The question to be answered is at which biaxial strain in the (11-20) plane the maximum atomic spin moment of Fe7Ge4 (P-6m2) reaches 2.34 μB, within 0.01 μB. It is answered by calculations with PBE in the unnamed plane-wave code. Only a limited set of settings is available for the calculations, namely -1, -0.5, 0, +0.5 and +1 %.

The first run, at 0 %, gives 2.36 μB. As the result lies too high and one run gives no direction, a second calculation is carried out at -1 %. It yields 2.32 μB. If the last two points are joined by a straight line, the target is met at roughly -0.50 %. At -0.5 %, the nearest setting that can be used, the result is 2.34 μB. The target of 2.34 μB is thus met within the tolerance, and the search is complete after three runs.